Among 11 films that contain indium, we search for a surface energy of 0.45 J/m², with a tolerance of 0.02 J/m². The surface energy is calculated for one candidate after another, with r2SCAN in VASP.

The table below lists the mean nearest-neighbour distance of each candidate. These values come from earlier calculations.

```
candidate           crystal structure    film  mean nearest-neighbour distance (Å)
ScInAu2(110)                  Heusler   9.5 Å                               2.8861
InBiTe2(11-20)                   R-3m   4.5 Å                               2.9787
InAuSb2(11-20)                   P3m1   6.4 Å                               2.6835
GaInAsN(11-20)                   P3m1   5.6 Å                               2.0740
Ga2In3As3P2(11-20)                R3m   8.3 Å                               2.4741
GaInTe2(11-20)                   R-3m   8.5 Å                               2.8002
GaIn2Sb3(010)                    Imm2  20.3 Å                               2.7266
Al3GaIn2As3P3(010)                 Cm  12.1 Å                               2.4002
AlIn2SbAs2(010)                  Imm2   4.3 Å                               2.5558
In3AsP2(11-20)                   P3m1   6.3 Å                               2.5515
AlGa2InP4(010)                     Cm   9.8 Å                               2.3579
```

The choice was guided by earlier results for films that contain indium. In that group, those with a larger mean nearest-neighbour distance mostly have a lower surface energy.

We start with GaInTe2(11-20). The result is 0.18 J/m².

That value is too low. We move to a smaller mean nearest-neighbour distance and take AlIn2SbAs2(010), whose mean nearest-neighbour distance is 2.5558 Å. The result is 0.49 J/m².

The value is too high, so the next crystal needs a larger mean nearest-neighbour distance. We try InAuSb2(11-20) (2.6835 Å) and get 0.25 J/m².

The closest result was AlIn2SbAs2(010)'s, at 0.49 J/m². It is still outside the range where the wanted crystal should be. That range is 2.5558 Å to 2.6835 Å for the mean nearest-neighbour distance, based on the results so far and the search rule. No untried candidate falls inside it, so the search ends here.